At what biaxial strain in the (001) plane does CuSe (Cmcm) get a mean nearest-neighbour distance of 2.372 Å, within 0.003 Å? Calculations with PET-OMAD-S in UPET 0.3.1 answer that. As for the grid, it covers -1.6, -0.8, 0, +0.8 and +1.6 % and nothing in between, since no other settings could be run.

I began at 0 % and got 2.343 Å. So far the result is too low, and stretching a crystal usually moves its atoms apart. That points to +1.6 %, and running it gave 2.371 Å. Close enough: the result is within tolerance, and two runs were needed in total.